**Matching a target band gap within a set of crystals of three elements**

Here the search is over 10 crystals of three elements for a band gap of 1.27 eV, allowing 0.09 eV. The calculations are done one at a time with r2SCAN+D3(BJ) in GPAW. All structures used here come from an earlier relaxation with LDA. Each candidate's mean atomic mass is known beforehand and shown below.

| candidate | mean atomic mass (u) |
|---|---|
| LiGaO2 (R-3m) | 27 |
| In3AsP2 (Imm2) | 80 |
| CsPbCl3 (cubic perovskite) | 89 |
| AlGa2N3 (P3m1) | 35 |
| Ga3As2P (Imm2) | 65 |
| Ga3AlN4 (Cm) | 37 |
| ZnCd3Te4 (P-43m) | 114 |
| MgZn2Se3 (P3m1) | 65 |
| Li2CuBi (Heusler) | 72 |
| KGe3P3 (Pmc2_1) | 50 |

In crystals of three elements, the mean atomic mass and band gap have tended to move in opposite directions in earlier results: a higher mean atomic mass mostly means a smaller band gap. That guides the search. The first candidate is Li2CuBi, with a band gap of 0.00 eV. This is too low. Going to a lower mean atomic mass leads to KGe3P3, at 50 u, which gives 1.24 eV. So this is the one, and the search ends after two runs.